The pressure at which the change in volume per atom of Ba2ZrTiO6 (P4/mmm) reaches -4.585 %, within 0.300 %, is sought by calculations with CHGNet 0.3.0+D3(BJ) in the chgnet package. The available settings are limited to 4, 8, 12 and 16 GPa.

A first run is made at 4 GPa and gives -2.308 %. 8 GPa was chosen next and gave -4.392 %. It was selected because the first run, made at an extreme setting, gave a value that was too high, which leaves only the settings on one side. This lies within the tolerance of the target, and the search is stopped here.